The task is to find which of 10 crystals that contain aluminium has a longitudinal speed of sound of 6.472 km/s, within 0.090 km/s. The longitudinal speed of sound is calculated with SevenNet-0 in SevenNet, one candidate at a time. The table below gives the mean atomic mass of each candidate, which is known beforehand.

```
candidate    structure  mean atomic mass (u)
Al2GaP3           P3m1                  36.1
TaMnAlRu         F-43m                  91.0
Al2Ga4As3P3         Cm                  54.2
LaScAlBiO6          R3                  51.6
Al4AsP3          P-43m                  34.5
Al2AsP           P-4m2                  40.0
LuTa2AlO8         Immm                  57.7
CaAlAsO         P6_3mc                  39.5
AlN          rock salt                  20.5
YAlO3              R32                  32.8
```

In earlier results for crystals that contain aluminium, the crystals whose mean atomic mass is higher mostly have a longitudinal speed of sound that is lower. This trend guides the choice.

We begin with CaAlAsO and obtain 5.268 km/s. The value falls short, so we pick AlN, whose mean atomic mass is lower at 20.5 u. It yields 10.774 km/s. By a linear estimate the target should lie at a mean atomic mass of about 35.3 u. No remaining candidate is closer than Al4AsP3, at 34.5 u, and its result is 7.016 km/s. A straight line through the last two points meets the target at a mean atomic mass of about 36.5 u. The nearest candidate left, Al2GaP3 with 36.1 u, gives 6.447 km/s. This crystal satisfies the search, which ends here after four runs.